### Selecting from crystals that contain copper by shear modulus

The target is a shear modulus of 58 GPa, within 2 GPa. The candidates are 9 crystals that contain copper. Each run uses PBE in CP2K on one candidate. The volume per atom of each candidate is known from earlier calculations. The table lists these values.

\begin{tabular}{lr}
\hline
candidate & volume per atom (Å³) \\
\hline
CuAuSnBi (P3m1) & 23.260 \\
RbKCu2F6 (Fm-3m) & 14.032 \\
MgCuSb (half-Heusler) & 21.009 \\
NbCu3S4 (P-43m) & 21.310 \\
Al2Cu (antifluorite) & 16.191 \\
Al2NiCu (P4/mmm) & 12.726 \\
AlCuIr (Pmmm) & 16.609 \\
Al2CuIr (P4/mmm) & 13.553 \\
HfCu2HgS4 (I-42m) & 21.710 \\
\hline
\end{tabular}

The choice of candidates is guided by earlier results. For crystals that contain copper, those with a larger volume per atom mostly have a lower shear modulus.

Al2NiCu is calculated first. It gives 61 GPa.

This is above the target. The next crystal is Al2CuIr, whose volume per atom of 13.553 Å³ is larger. It gives 72 GPa.

The value for Al2CuIr moved away from the target. This shows that the volume per atom is only part of the picture. The search proceeds. To bring the result down, we look for a crystal with a larger volume per atom. AlCuIr, at 16.609 Å³, gives 58 GPa.

The target of 58 GPa is reached within the tolerance. This crystal is the answer, found after three runs.